Target: a density of 5.242 g/cm³ for NaCoO2 (R-3m), within 0.010 g/cm³. Setting to vary: biaxial strain in the (0001) plane. Each value is calculated with AM05+U in VASP 6.6.1. The setting is limited to a fixed set. It can take -2, -1, 0, +1 and +2 %, and nothing in between.

The search begins at 0 %, where the value is 5.101 g/cm³.

So far the value is too low. Physics helps here: stretching a crystal usually lowers its density. The next run therefore uses −2 % and gives 5.247 g/cm³.

The result lies within the tolerance, so the search is over.